This entry searches 9 crystals that contain magnesium for one whose formation energy is −0.28 eV/atom to within 0.06 eV/atom. Candidates are calculated one after another with PBEsol, using VASP 6.6.1.

Earlier calculations give the volume per atom of each candidate, as listed in the table below.

| candidate | structure | volume per atom (Å³) |
|---|---|---|
| Na4Mg2SeS3 | P1 | 25.31 |
| Mg10ZnAs | Amm2 | 20.91 |
| LuMgScO4 | I4mm | 11.00 |
| MgCuPI | Pmm2 | 25.08 |
| MgZnHg6Te6SeS | R3m | 31.49 |
| La4MgP4O | P-43m | 23.82 |
| Sr2MgPdO4 | P4/mmm | 17.29 |
| MgZn4CdO6 | Cm | 12.50 |
| Mg2Cd3O5 | I-4m2 | 14.40 |

For crystals that contain magnesium, earlier calculations indicate that where the volume per atom is larger, the formation energy is mostly higher as well. This trend steers the search.

The search opens with Mg2Cd3O5, for which the result is −1.67 eV/atom.

The value is too low, which points to a larger volume per atom. The next choice, La4MgP4O at 23.82 Å³, yields −1.55 eV/atom.

That is too low, so a crystal with a larger volume per atom is chosen next: MgZnHg6Te6SeS, whose volume per atom is 31.49 Å³. It gives −0.26 eV/atom.

The value is close enough to the target of −0.28 eV/atom, so the search ends with this crystal.